### HfTi2VO8 (Cmmm): density against biaxial strain in the (010) plane

Calculations with LDA in VASP are used to find a suitable biaxial strain in the (010) plane for HfTi2VO8 (Cmmm). The target is a density of 5.85 g/cm³. The tolerance is 0.02 g/cm³. The available settings are limited to -1.6, -0.8, 0, +0.8 and +1.6 %.

The starting setting is 0 %. The calculated value there is 6.02 g/cm³. The value so far is too high. Since stretching a crystal usually lowers its density, the next setting is taken from the side this points to. That setting is +1.6 %. It gives 5.86 g/cm³. This meets the tolerance. The workflow ends the search.